# Strain along [110] under uniaxial stress and the volume per atom of AlSb (zinc blende): locating a target value

The task is to find the strain along [110] under uniaxial stress at which AlSb (zinc blende) has a volume per atom of 29.27 Å³. A deviation of 0.02 Å³ is allowed. Each run is a calculation with PET-MAD-S 1.6, done in UPET. Calculations are available only at -2.4, -1.6, -0.8 and 0 %.

At −2.4 %, the first calculation gives 29.22 Å³. The value so far is too low. We know that stretching a crystal usually gives it more volume. So the next setting is −1.6 %, on the side this points to. It gives 29.34 Å³. The search ends without a match. The results for −2.4 % and −1.6 % lie on either side of 29.27 Å³. Both miss the tolerance. We report −2.4 %, which comes closest with 29.22 Å³. Drawing a straight line between the two results gives about −2.07 % for the target.